Calculations with PBEsol in VASP were performed for one candidate at a time, to identify which of 11 crystals of space group R-3m has an effective electron mass of 0.50 mₑ within 0.01 mₑ.

The table below lists the band gap of each candidate as known from earlier calculations.

```
candidate	band gap (eV)
K4HgP2	0.982
MgGeO2	0.911
ScAgO2	2.192
Hf3Sn3N8	1.872
AlIn3Cd2O8	1.151
Rb4HgP2	0.763
Hf2AgN3	1.634
Na2Li2SO	1.847
Li6BiSb	0.519
Na4HgP2	0.922
BaSrMn2F12	2.232
```

Within crystals of space group R-3m, earlier results link a larger band gap to a larger effective electron mass in most cases. The candidates were chosen on this basis. For AlIn3Cd2O8, the first candidate, the calculated effective electron mass is 0.19 mₑ. This is below the target, so a crystal with a larger band gap was chosen next: Hf2AgN3, whose band gap is 1.634 eV. It gives 0.44 mₑ. Connecting the last two results by a straight line gives a band gap of about 1.750 eV for the target. The next candidate, Na2Li2SO (1.847 eV), gives 0.38 mₑ. Na2Li2SO moved the result away from the target. The band gap thus does not fully govern the outcome, and the search was continued. Since the value falls short of the target, Hf3Sn3N8 was taken next because of its larger band gap of 1.872 eV. The result is 0.50 mₑ. With this result within the tolerance, the search is complete. It required four runs.